Calculations with PBE in Quantum ESPRESSO were run for SrF2 (fluorite) to find the pressure giving a minimum direct gap of 7.406 eV, within 0.030 eV. The available settings were 0, 2, 4, 6 and 8 GPa, and no runs were made at other values.

The search began with a run at 0 GPa and a result of 6.883 eV.

The opening run sat at one end of the range of settings, and its result was too low. That left settings on one side only, and the run at 2 GPa that followed gave 7.039 eV.

From the last two runs, a linear estimate placed the target near 6.7 GPa. We used the closest available setting, 6 GPa, and obtained 7.307 eV.

A linear estimate from the last two runs put the target at about 7.5 GPa, so we ran at 8 GPa, the closest setting available. It gave 7.425 eV.

This was close enough to the target, and we stopped the search at that point.